Selecting from crystals that contain zirconium by band gap

This search aims to identify, among 12 crystals that contain zirconium, one whose band gap equals 1.12 eV within 0.20 eV. The band gap of each candidate is computed individually with PBE in GPAW. All calculations used structures that had previously been relaxed with PBEsol. Values of mean atomic mass, already available for each candidate, are as follows.

```
candidate   structure  mean atomic mass (u)
ZrSiGeN4           Pm                  35.4
ZrTiO4         P2_1/c                  33.8
Zr2Hf3SnO2         C2                 108.6
BaZrP2O8        P-3m1                  34.9
ZrSi4C5           I-4                  26.4
ZrPtGe2        Pmn2_1                 107.9
Zr2HfGeO8        Pmm2                  46.8
BaZrPb2O7        Imma                  68.6
Zr2HfGeO8         I-4                  46.8
ZrSi2            Fddd                  49.1
ZrHfO4         I4_1/a                  55.6
Zr3HfN4         Pm-3m                  63.5
```

Earlier results for crystals that contain zirconium show that those with a higher mean atomic mass mostly have a smaller band gap. This guides the choice of candidates. The first calculation concerns ZrSiGeN4. Its band gap comes out at 2.12 eV. Because the result lies above the target, the choice falls on a crystal with a higher mean atomic mass, namely ZrSi2 (49.1 u). The calculated value is 0.00 eV. Because the result lies below the target, the choice falls on a crystal with a lower mean atomic mass, namely Zr2HfGeO8 (Pmm2) (46.8 u). The calculated value is 1.13 eV. The crystal thus meets the target of 1.12 eV, and the search concludes.